# Target density: candidates among crystals that contain scandium

We search 8 crystals that contain scandium for a density of 5.652 g/cm³, allowing 0.100 g/cm³. The density of each candidate is computed separately with PBEsol in Quantum ESPRESSO.

We start from the mean atomic mass of each candidate, already available and shown below.

```
candidate         mean atomic mass (u)
YSc2In3N6 (Cm)                    50.6
Sc2PBr (P4/mmm)                   50.2
MgSc2O4 (R3m)                     25.5
Y2Sc2InN5 (C2/m)                  45.3
LaSc3B4O12 (R32)                  25.5
ScGa2N3 (Immm)                    37.7
MgSc2C2 (P-3m1)                   27.6
Y2Sc3N5 (Immm)                    38.3
```

Earlier results for crystals that contain scandium show that those with a higher mean atomic mass mostly have a higher density. This guides the choice of candidates.

1. We begin with MgSc2C2, which gives 3.515 g/cm³.
2. The value is short of the target, so we pick Y2Sc2InN5, whose mean atomic mass is higher at 45.3 u. The calculation gives 5.910 g/cm³.
3. Too high. The next choice is Y2Sc3N5, whose mean atomic mass of 38.3 u is lower, and its result is 5.115 g/cm³.

Status: no match found. The rule guiding the search, together with the results so far, puts the required mean atomic mass between 38.3 u and 45.3 u. None of the candidates not yet computed lies there. Closest result: Y2Sc2InN5, with 5.910 g/cm³.